Selecting from crystals of space group R3m by minimum direct gap

Sought here is a crystal among 11 crystals of space group R3m with a minimum direct gap of 1.65 eV, within 0.10 eV. Values come from PBEsol in FLEUR, one candidate at a time. All crystal structures had been relaxed with LDA before these calculations.

Already known for every candidate is its mean atomic mass, given here.

```
candidate,mean atomic mass (u)
MgZnSe2,61.91
Sc2GaIn2N5,45.93
MgHgSe2,95.71
K2TaNbO6,44.80
BaTiO3,46.64
CdPbTe2,143.70
CdPbSe2,119.39
Pb4Te2SeS,149.38
RbKIBr,82.84
CaSnO3,41.36
GeS,52.34
```

Earlier results for crystals of space group R3m show that those with a higher mean atomic mass mostly have a smaller minimum direct gap. This guides the choice. A first calculation, for BaTiO3, returns 2.37 eV. That is too high, so a crystal with a higher mean atomic mass is next: RbKIBr, whose mean atomic mass is 82.84 u. It gives 3.89 eV. This time the rule fails: RbKIBr moves away from the target, so more than mean atomic mass is at play. The search proceeds. With the value too high, Pb4Te2SeS is tried next for its higher mean atomic mass of 149.38 u. Result: 0.34 eV. Drawing a straight line through the last two points suggests a mean atomic mass of roughly 124.83 u, so CdPbSe2 (119.39 u) is next. It gives 1.59 eV. With a result matching 1.65 eV, this crystal is the one looked for. It took four runs.